In this search, the setting that changes is the pressure, and the goal is a density of 5.39 g/cm³ for BaZrCl2O2 (P4mm), within 0.05 g/cm³. All runs use PBEsol in Quantum ESPRESSO 7.5. It helps to keep in mind that the calculations cover just 0, 4, 8 and 16 GPa, and nothing beyond these settings.

At 0 GPa, the starting point, the result is 4.92 g/cm³. The value so far is too low. Since pressure raises the density, the next setting to try is 8 GPa, on the side this points to. It gives 5.60 g/cm³.

A straight line through the last two runs reaches the target at about 5.5 GPa. The nearest available setting is 4 GPa, which gives 5.37 g/cm³. With this, the target of 5.39 g/cm³ is met within the tolerance, and no further runs are needed.